We searched for the strain along [11-20] under uniaxial stress that gave Sc3AlN4 (R-3m) a volume per atom of 10.48 Å³, within 0.01 Å³. The calculations used PET-OMAD-S in UPET. We could run the calculations at -2, -1, 0, +1 and +2 % and at no other settings.

The first run was at 0 %. It gave 10.42 Å³. So far the result was too low. It is known that stretching a crystal usually gives it more volume. That pointed to +2 % as the next setting. The run gave 10.55 Å³. The linear estimate from the last two runs was about +0.9 %. The nearest setting we could use was +1 %. There the value was 10.48 Å³. That fell within the tolerance. No further run was needed.